Calculations with PET-MAD-S 1.6 in UPET 0.3.1 are made one candidate at a time, to find which of 10 crystals that contain rubidium has an elastic constant C44 of 8 GPa, within 1 GPa. For every candidate, the formation energy is known from previous calculations:

| candidate | structure | formation energy (eV/atom) |
|---|---|---|
| Rb2CdPbF6 | P4/mmm | −2.686 |
| Cs3Rb2Cl5 | P4/mmm | −2.243 |
| RbC8 | P6/mmm | −0.141 |
| Cs2Rb2PBr | R-3m | −0.892 |
| CsRbHfF6 | P3m1 | −3.725 |
| Rb2PtI6 | Fm-3m | −1.082 |
| CsRbH2 | R-3m | −0.235 |
| Cs3RbCl4 | Im-3m | −2.246 |
| RbKZrF6 | P-3m1 | −3.698 |
| Rb5AuSe3 | P-62m | −0.988 |

Previous results offer a hint for crystals that contain rubidium: where the formation energy is higher, the elastic constant C44 is mostly lower.

The search starts with RbC8, which gives 1 GPa.

Since the value is below the target, Cs3Rb2Cl5 follows, its formation energy of −2.243 eV/atom being lower. It returns 6 GPa.

By a linear estimate from the last two results, the target lies near a formation energy of −3.084 eV/atom. The closest remaining candidate is Rb2CdPbF6, at −2.686 eV/atom, which yields 9 GPa.

This is the crystal the search was looking for, found after three runs.